### Mean nearest-neighbour distance of Cs2SnI6 (Fm-3m) versus biaxial strain in the (001) plane: search for a target value

The aim is to find the biaxial strain in the (001) plane at which the mean nearest-neighbour distance of Cs2SnI6 (Fm-3m) reaches 3.117 Å, within 0.002 Å. Calculations with WC in SIESTA are used. Results can be obtained for -3, -2, -1 and 0 %, but not for intermediate or other settings.

The first run, at 0 %, gives 3.140 Å. The current value is too high, and stretching a crystal usually moves its atoms apart. The search therefore moves to -2 %, which yields 3.116 Å. This is within tolerance of the target, 3.117 Å, and the search ends after two runs. Exactly 3.117 Å corresponds, by interpolation, to about -1.92 %.